We look for a crystal with a work function of 5.035 eV, within 0.050 eV. There are 13 films with (111) faces to choose from. Each candidate is calculated on its own, with PBEsol in VASP 6.6.1.

Here is the mean nearest-neighbour distance for each candidate, taken from earlier calculations.

```
candidate       crystal structure                    film  mean nearest-neighbour distance (Å)
CdPt3(111)             Cu3Au type                   4.6 Å                                 2.74
Co(111)                       fcc                  18.0 Å                                 2.42
Rb2WCl6(111)                Fm-3m                  17.0 Å                                 2.60
MgAg3(111)             Cu3Au type                   4.7 Å                                 2.87
Fe(111)                       fcc                   7.9 Å                                 2.40
Mg3Bi(111)             Cu3Au type                   7.9 Å                                 3.18
Ru(111)                       fcc                   4.4 Å                                 2.50
Co3Ni2Cu3(111)                  –  8 Å, Co at the surface                                 2.45
NiCu3(111)             Cu3Au type                   6.1 Å                                 2.48
Cd3Au3Pd2(111)                  –  9 Å, Cd at the surface                                 2.81
Ta(111)                       bcc                  10.4 Å                                 2.72
Ni(111)                       fcc                  16.0 Å                                 2.44
TaCo3(111)             Cu3Au type                  10.4 Å                                 2.49
```

We use a trend from earlier results. In films with (111) faces, a larger mean nearest-neighbour distance usually comes with a smaller work function.

For Co(111), the first candidate, the work function is 5.162 eV.

The result is too high, so we go to a larger mean nearest-neighbour distance. The next candidate is NiCu3(111) (mean nearest-neighbour distance 2.48 Å). We get 5.062 eV.

So this crystal is the one we wanted. We stop.